The task is to identify which of 13 crystals of space group P4/nmm has a density of 4.255 g/cm³ within 0.200 g/cm³. Candidates are calculated one after another with MACE-MPA-0, using MACE.

The candidates are listed below together with their mean atomic masses, which are known in advance.

| candidate | mean atomic mass (u) |
|---|---|
| LaNiBN | 55.60 |
| TiCd | 80.14 |
| SrSnP | 79.10 |
| BaSrZrSnO6 | 53.09 |
| BaHBr | 72.75 |
| LaAuSb2 | 144.85 |
| BaClF | 63.93 |
| LiFeAs | 45.90 |
| TmCuAs2 | 95.58 |
| TiRuGe | 73.86 |
| FeAgAs | 79.55 |
| Cu2As | 67.34 |
| ZrCoGe2 | 73.85 |

In earlier results for crystals of space group P4/nmm, the mean atomic mass and the density mostly increase together. This relation, limited to crystals of space group P4/nmm, served as a guide in the search.

1. The search is started with LaAuSb2, which gives 9.020 g/cm³.
2. As the value exceeds the target, a candidate with a lower mean atomic mass is chosen, namely BaHBr (72.75 u), which yields 4.710 g/cm³.
3. Based on a straight line through the last two values, the target lies at a mean atomic mass of approximately 65.14 u. The closest candidate not yet calculated is BaClF, at 63.93 u, and its result is 4.352 g/cm³.

This is within the tolerance of the target, 4.255 g/cm³, and this crystal is therefore identified as the one sought. The search ended after three runs.